We look for the biaxial strain in the (010) plane that gives Si2SnO6 (C2) a minimum direct gap of 5.107 eV, within 0.008 eV, using HSEsol calculations in VASP 6.6.1. Before these calculations, the structures had been relaxed with another method, PBE. Keep in mind that calculations are possible at -2.4, -1.2, 0, +1.2 and +2.4 % only.

The first run, at -2.4 %, gives 5.273 eV. Since the starting setting was an extreme one and its result came out too high, the search can only move in one direction. Trying -1.2 % gives 5.249 eV. Since the last step did not go far enough, we continue to +1.2 % and get 5.168 eV. Taking a straight line through the last two points, the target falls at about +3.0 %. Running at the nearest setting, +2.4 %, gives 5.112 eV. This result lies within the tolerance, and the search ends here.